We want to find the biaxial strain in the (010) plane at which Ga2In2SbP3 (Amm2) has a density of 4.64 g/cm³, within 0.01 g/cm³. The runs are done with MACE-MPA-0 in MACE. Keep in mind that calculations are available only at 0, +1, +2 and +3 %, so the answer has to be one of these settings.

The first run, at 0 %, gives 4.70 g/cm³. So far the result is too high. Recall that stretching a crystal usually lowers its density. Following that, we try +2 % next and obtain 4.58 g/cm³. A linear estimate from the last two points puts the target near +1.0 %. We take the closest setting, +1 %, and obtain 4.64 g/cm³. The target is met within the tolerance, and the search is complete.